Which of the crystals of space group R3m that contain carbon has the required density

Among 12 crystals of space group R3m that contain carbon, we seek one whose density is 4.718 g/cm³, to within 0.300 g/cm³. Each candidate is calculated in turn with PBE, using CP2K.

For all candidates, the mean atomic mass is known in advance. The values are as follows.

| candidate | mean atomic mass (u) |
|---|---|
| HfMoC2 | 74.62 |
| VGaGeC | 51.33 |
| Si4SnC5 | 29.11 |
| Hf2CN | 95.75 |
| Ti4C3 | 32.50 |
| VWCO | 65.70 |
| In2TeC | 92.31 |
| Ta3VMoC5 | 74.98 |
| WSiC2 | 58.99 |
| HfTiC | 79.46 |
| Si5GeC4 | 26.11 |
| TiNb4C2N3 | 48.55 |

For crystals of space group R3m that contain carbon, earlier results indicate that the density is mostly higher where the mean atomic mass is higher. The choice of candidate is guided accordingly.

1. For VGaGeC, the first candidate, the density is found to be 5.409 g/cm³.
2. This is too high, so a crystal with a lower mean atomic mass is taken next: TiNb4C2N3, with a mean atomic mass of 48.55 u. It gives 7.399 g/cm³.
3. Contrary to the guide, the value for TiNb4C2N3 departs from the target. The mean atomic mass does not account for everything, and the search is continued. Since the value is too high, the next candidate should have a lower mean atomic mass. We choose Si5GeC4 (26.11 u), which gives 3.543 g/cm³.
4. Assuming a straight-line relation between the last two results, we arrive at a mean atomic mass of about 32.95 u. Taking Ti4C3, at 32.50 u the nearest remaining, we find 4.627 g/cm³.

This crystal is therefore the one sought, and the search ends here.